The task is to find the pressure at which the lattice parameter c of SrBiSbO6 (P312) reaches 4.918 Å, within 0.030 Å. Calculations with PET-OMat-S in UPET 0.3.1 answer it. Only 0, 5, 10, 15 and 20 GPa can be used. Other settings are not available for runs.

The opening run uses 0 GPa. It yields 5.450 Å. The value so far is too high. It is known that pressure usually shortens the lattice parameters. The next setting is therefore 10 GPa. It gives 5.051 Å. The last two runs suggest, on a straight line, a setting of about 13.3 GPa. The nearest available one is 15 GPa. At 15 GPa, the value is 4.903 Å. That is close enough to 4.918 Å. No further runs are needed.